This section finds the pressure giving Cu3AuO8 (Amm2) a volume per atom of 10.39 Å³, within 0.06 Å³, using PBE+D3(BJ) calculations in VASP 6.6.1. No runs are provided outside the set 0, 2, 4 and 8 GPa.

Starting value: 9.79 Å³ at 8 GPa. The current value is too low. Since pressure lowers the volume per atom, the next setting is 4 GPa, which gives 10.23 Å³. From the last two points, a straight line predicts the target at about 2.5 GPa. Running at 2 GPa, the nearest available value, gives 10.54 Å³. The search ends without a match. The target 10.39 Å³ lies between the results for the adjacent settings 2 GPa and 4 GPa, and both are outside the tolerance. 2 GPa comes closest (10.54 Å³). A straight line between the two results gives about 3.0 GPa.